The aim was to find the biaxial strain in the (11-20) plane at which BaMnO3 (P6_3/mmc) has a density of 6.47 g/cm³, to within 0.03 g/cm³, using PBEsol calculations in Quantum ESPRESSO 7.5. The available runs are restricted to -3, -1.5, 0, +1.5 and +3 %, and intermediate settings were not computed.

A first calculation at +1.5 % yields 6.23 g/cm³. It is known that stretching a crystal usually lowers its density. As the value so far is too low, the search turned to -1.5 %, where the result was 6.49 g/cm³. With this the target of 6.47 g/cm³ is met within the tolerance, and the search is complete.